Which strain along [001] under uniaxial stress brings the volume per atom of Ti2W5 (Fmmm) to 15.78 Å³, give or take 0.01 Å³? Runs with PBEsol in VASP settle it. The available runs cover -0.75, 0, +0.75 and +1.5 % and nothing in between.

At 0 %, the first calculation yields 15.68 Å³. The value so far is too low. Since stretching a crystal usually gives it more volume, the next setting to try is +1.5 %, which gives 15.78 Å³. This result falls inside the tolerance, and the search stops here.